The aim here is to find the biaxial strain in the (001) plane at which LiInO (P4/mmm) has a density of 5.617 g/cm³, within 0.008 g/cm³, using PBEsol calculations in the unnamed plane-wave code. Runs are possible at 0, +0.5, +1 and +1.5 % and at no other setting.

The first run, at 0 %, gives 5.773 g/cm³. At this point the result is too high. It is known that stretching a crystal usually lowers its density, so the search moves to +0.5 %, obtaining 5.723 g/cm³.

The last two runs, joined by a straight line, point to about +1.56 %. Running at the nearest available setting, +1.5 %, gives 5.622 g/cm³. The result is close enough to 5.617 g/cm³, and the search stops here after three runs.